Which of 8 crystals of four elements has a band gap of 0.99 eV, within 0.04 eV? The band gap is calculated for one candidate at a time with PBEsol in VASP.

The table lists the known mean atomic mass of every candidate.

| candidate | mean atomic mass (u) |
|---|---|
| MgZn2SeS2 (Imm2) | 49.7 |
| LiCr4AsO8 (I-4m2) | 29.8 |
| ZrHfTi2Se8 (Pm) | 83.1 |
| SrMnSbF (P4/nmm) | 70.8 |
| ZrTiMoN3 (I4mm) | 46.2 |
| Cs2HfVBr6 (P-3m1) | 97.5 |
| Sc2Al2GaAs5 (Imm2) | 58.8 |
| CsBaInP2 (P-4m2) | 89.4 |

For crystals of four elements, earlier results indicate that the band gap mostly falls as the mean atomic mass rises: a higher mean atomic mass usually means a smaller band gap. This informs the selection.

Starting with MgZn2SeS2, the result is 2.00 eV.

To lower the result, ZrHfTi2Se8, with a higher mean atomic mass of 83.1 u, is calculated next: 0.16 eV.

From the last two results, a linear estimate gives a mean atomic mass of about 68.0 u. The closest candidate left is SrMnSbF (70.8 u), which gives 0.33 eV.

To raise the result, Sc2Al2GaAs5, with a lower mean atomic mass of 58.8 u, is calculated next: 0.98 eV.

The search ends here, as this crystal fulfils the requirement.